**Band gap as a selection criterion for crystals of three elements**

This section describes a search among 8 crystals of three elements for a band gap of 4.1 eV, with a tolerance of 0.2 eV. Calculations are performed with PBE0@PBE in GPAW, one candidate at a time. The geometries are those obtained from an earlier relaxation with PBE.

Known values of the mean atomic mass for the candidates are collected in the table below.

\begin{tabular}{lrr}
\hline
candidate & structure & mean atomic mass (u) \\
\hline
YNbO4 & P2/c & 40.97 \\
AlGa2As3 & I-4m2 & 65.20 \\
MgSn2O5 & Cmcm & 42.71 \\
Pb5SeS4 & P-1 & 124.32 \\
CaCO3 & Pnma & 20.02 \\
ZrGeO4 & P4/nbm & 37.98 \\
LiGaO2 & Pna2\_1 & 27.17 \\
CsGeI3 & P4/mbm & 117.25 \\
\hline
\end{tabular}

The choice of candidates is guided by earlier results for crystals of three elements, in which a higher mean atomic mass mostly goes with a smaller band gap. As the first candidate, AlGa2As3 is calculated, and its band gap comes out as 1.9 eV. A lower mean atomic mass is sought in the next candidate because the last result lies below the target. This leads to LiGaO2, with 27.17 u, which gives 5.6 eV. Drawing a straight line through the last two points, the target should sit near a mean atomic mass of 42.59 u. MgSn2O5 is nearest among those left, with 42.71 u, and comes out at 4.0 eV. The target is thereby met within the tolerance, and this crystal is taken as the one looked for.